**Pressure and the minimum optical phonon frequency of ZrHfO4 (P-4m2)**

We seek the pressure at which ZrHfO4 (P-4m2) has a minimum optical phonon frequency of 113.68 cm⁻¹, within 2.00 cm⁻¹. The answer comes from PBEsol calculations in VASP. Only the settings 0, 3, 6, 9 and 12 GPa are available for runs.

The first run, at 0 GPa, gives 98.34 cm⁻¹. The search started from an extreme setting. That run gave a value that was too low. All remaining settings therefore lie on one side. The next choice was 3 GPa, which gave 114.15 cm⁻¹.

This matches the target within the tolerance, so the search ends after two runs. An interpolation between the runs gives about 2.91 GPa for exactly 113.68 cm⁻¹.